## Tuning the in-plane stress of NaTi2BiO6 (C2/m) through the biaxial strain in the (100) plane

Using CHGNet 0.3.0 in the chgnet package, we search for the biaxial strain in the (100) plane that gives NaTi2BiO6 (C2/m) an in-plane stress of -1.22 GPa, within 0.20 GPa. The choice is limited to -2, -1, +1 and +2 %, because runs were possible only at these settings.

Starting at +2 % gives a value of 2.07 GPa.

Up to this point the value was too high. It is known that more stretching needs more tensile stress, so the search moved to -1 % and obtained -1.11 GPa.

This is within the tolerance, so the search ended after two runs.